Biaxial strain in the (001) plane needed for the target band gap of BaSn2PbO6 (Amm2)

Using MS2 in VASP, we search for the biaxial strain in the (001) plane at which the band gap of BaSn2PbO6 (Amm2) equals 1.05 eV within 0.02 eV. All calculations use structures relaxed with PBE. At present, runs can be done only at -1.6, -0.8, 0, +0.8 and +1.6 %.

Starting at 0 % gives 1.09 eV. The value is too high, but a single run cannot tell which way to move. At +1.6 % we get 0.84 eV. Between 0 % and +1.6 % lies the target, so we run at +0.8 %. It gives 0.97 eV. The target of 1.05 eV lies between the results for 0 % and +0.8 %, which are neighbouring settings, but neither result is within tolerance. The closest is 0 %, with 1.09 eV. A straight line between the two results reaches the target at about +0.27 %.